# Selection from crystals that contain oxygen by effective hole mass

Which of 9 crystals that contain oxygen has an effective hole mass of 4.5 mₑ, within 0.1 mₑ? Candidates are calculated one after another with revPBE+D3(BJ) in CP2K 2026.2. Relaxation of the crystal structures had been carried out with PBE in advance.

The minimum direct gap of each candidate is known from earlier calculations and is listed below.

| candidate | minimum direct gap (eV) |
|---|---|
| SrCdTeO (Cmcm) | 0.4 |
| CaGe2O5 (P-1) | 2.4 |
| SrMgTeO (Cmcm) | 1.8 |
| GaInSn2O6 (R3) | 1.5 |
| SrSnO3 (Pnma) | 1.8 |
| LiGaSn2O6 (R3) | 2.0 |
| CaZn3O4 (Pm) | 1.4 |
| SrZnTeO (Cmcm) | 1.4 |
| SiO2 (C2) | 6.9 |

The choice is guided by a trend seen in earlier results for crystals that contain oxygen: the minimum direct gap and the effective hole mass mostly rise together.

For SrSnO3, the first candidate, the effective hole mass comes out as 2.2 mₑ.

Since the value is too low, SiO2 is calculated next for its larger minimum direct gap of 6.9 eV. The result is 4.6 mₑ.

With two runs made in total, this crystal is identified as the one sought.